In this search, the setting that changes is the strain along [110] under uniaxial stress, and the goal is a uniaxial stress of -1.165 GPa for ZrTiPb2O6 (P4mm), within 0.100 GPa. All runs use PBE in VASP. Only the following settings can be computed: -1, -0.5, +0.5 and +1 %.

We begin at +0.5 %, which gives 0.610 GPa. The value so far is too high. Since more stretching needs more tensile stress, the next setting to try is -1 %, on the side this points to. It gives -1.183 GPa. At -1 % we get -1.183 GPa, close enough to -1.165 GPa. The search is complete after two runs. Interpolated between the runs, the point of exactly -1.165 GPa lies near -0.985 %.